### Screening of crystals of space group R3m that contain sulfur for a set formation energy

Here, 10 crystals of space group R3m that contain sulfur are candidates, and the task is to find one whose formation energy is -0.752 eV/atom, within 0.010 eV/atom. Formation energy is calculated for each in turn with PET-OMat-S+D3(BJ) in UPET.

The table below lists the mean nearest-neighbour distance of each candidate, taken from earlier calculations.

```
candidate,mean nearest-neighbour distance (Å)
In2SeS,2.60
Cd7Se2S5,2.56
Mo2TeSeS2,2.48
BiSb3Te4S2,2.91
InBiS3,2.67
MgZn3SeS3,2.37
MgZn4Se4S,2.43
Zn3Cd2SeS4,2.40
MoSeS,2.44
ZnS,2.33
```

In earlier results for crystals of space group R3m that contain sulfur, crystals with a larger mean nearest-neighbour distance mostly show a higher formation energy, and the candidates are chosen accordingly.

MgZn3SeS3 is the first candidate. Its formation energy is -0.957 eV/atom. Cd7Se2S5 follows, as its mean nearest-neighbour distance of 2.56 Å is larger and the last result was too low. The result is -0.640 eV/atom. From a linear estimate through the last two results, the target lies near a mean nearest-neighbour distance of 2.49 Å. The closest remaining candidate is Mo2TeSeS2, at 2.48 Å, giving -0.713 eV/atom. Using a straight line through the last two results, the target mean nearest-neighbour distance is about 2.44 Å. Among the remaining candidates MoSeS is closest, at 2.44 Å, and yields -0.845 eV/atom. After four runs, no crystal matching the target of -0.752 eV/atom was found. The results and the search rule place the required mean nearest-neighbour distance between 2.44 Å and 2.48 Å. No remaining candidate lies in this interval. Closest so far: Mo2TeSeS2, with -0.713 eV/atom.